Volume per atom of GeO2 (rutile) as a function of pressure

This entry determines the pressure at which the volume per atom of GeO2 (rutile) reaches 9.037 Å³, within 0.030 Å³, using LDA calculations in SIESTA. Of all possible settings, only 0, 4, 8, 12 and 16 GPa are covered by calculations.

Starting at 12 GPa yields 8.953 Å³.

So far the result is too low, and pressure lowers the volume per atom. The search therefore moves to 8 GPa, which gives 9.084 Å³. No setting meets the target. Neighbouring settings 8 GPa and 12 GPa give results on either side of 9.037 Å³, both outside the tolerance. Of the two, 8 GPa comes closest with 9.084 Å³, and a linear interpolation places the target at about 9.4 GPa.